**Zn2Cd2HgS5 (Cm): finding the share of S replaced by Se that gives a wanted volume per atom**

The aim here is to find the share of S replaced by Se at which Zn2Cd2HgS5 (Cm) has a volume per atom of 23.0 Å³, to within 0.2 Å³. The runs were done with PBEsol in SIESTA. Calculations are available only at the following settings: 0, 20, 60, 80 and 100 %.

The search begins at 80 %, which gives 25.7 Å³. Too high so far, and one point is not enough to choose a direction. The second run, at 100 %, gives 26.6 Å³. From the last two runs, a linear estimate places the target at about 20 %. At 20 %, the closest available setting, the result is 23.6 Å³. A straight-line estimate through the last two runs lands at about 4 %. Since 0 % is the nearest available setting, that was run next, giving 22.9 Å³. That meets the target within the tolerance, which ends the search after four runs.